# Tuning the minimum optical phonon frequency of MgGeO3 (R-3) through the pressure

Calculations with UPET, using PET-OMAD-S, are employed to determine the pressure at which the minimum optical phonon frequency of MgGeO3 (R-3) equals 206.82 cm⁻¹ to within 0.60 cm⁻¹. Calculations are, however, available only at 0, 4, 8 and 12 GPa, so the answer must be drawn from these settings alone.

The calculation at 8 GPa returns 203.28 cm⁻¹.

The value falls short of the target. Since one run alone does not reveal the direction of change, a further calculation is performed at 4 GPa, yielding 199.12 cm⁻¹.

A straight line through the last two runs reaches the target at about 11.4 GPa. The nearest available setting is 12 GPa, which gives 207.20 cm⁻¹.

This falls within the tolerance, and the search concludes after three runs.